The aim was to find the biaxial strain in the (0001) plane that brings the band gap of Si4GeC5 (P3m1) to 1.29 eV, within a tolerance of 0.01 eV, on the basis of PBEsol calculations carried out in GPAW. Runs can be carried out only at -0.5, 0, +0.5 and +1 %, with no intermediate settings.

A first calculation at +1 % gives a value of 1.35 eV.
With the first run placed at one end of the range of settings and its result too high, all remaining candidates lie on a single side. Among them, +0.5 % comes next, and it gives 1.33 eV.
A straight line through the last two runs reaches the target at about -0.50 %. The nearest available setting is -0.5 %, which gives 1.26 eV.
According to a linear estimate from the last two runs, the target is reached at about -0.07 %. At 0 %, the closest available setting, we find 1.29 eV.
The result lies close enough to 1.29 eV to fall within the tolerance, and no further runs are needed.